# Finding the share of Ba replaced by Sr that gives Ba2ZrSnO6 (P4/mmm) a chosen volume per atom

The question here is at which share of Ba replaced by Sr the volume per atom of Ba2ZrSnO6 (P4/mmm) comes to 14.17 Å³, to within 0.03 Å³. Calculations with r2SCAN in the unnamed code are used to find it. We are restricted here to a fixed set of settings, namely 0, 25, 50, 75 and 100 %.

We begin at 100 %, which gives 13.84 Å³.

Since the first run sat at an extreme setting and gave too low a value, only one direction is left to search. The next run used 75 %. It gave 14.00 Å³.

By a linear estimate through the last two runs, the target lies near 48 %. The run at 50 %, the nearest available setting, gives 14.17 Å³.

The result is within the tolerance of the target value, so no further runs are needed. In total the search took three runs.